The goal is a maximum zone-centre phonon frequency without LO shift of 293.86 cm⁻¹ for InP (zinc blende), give or take 0.80 cm⁻¹. The question is what biaxial strain in the (001) plane gets there. We use PET-OMat-S+D3(BJ) calculations in UPET 0.3.1 to find out. Runs were possible at a fixed set of settings only. These were -2, -1, 0, +1 and +2 %.

A first calculation at 0 % gives 296.22 cm⁻¹.

That is too high. One run does not show which way to go, so we try -1 %. It gives 301.72 cm⁻¹.

This made things worse. A run on the other side, at +1 %, gives 293.90 cm⁻¹.

That meets the target of 293.86 cm⁻¹, so the search is over.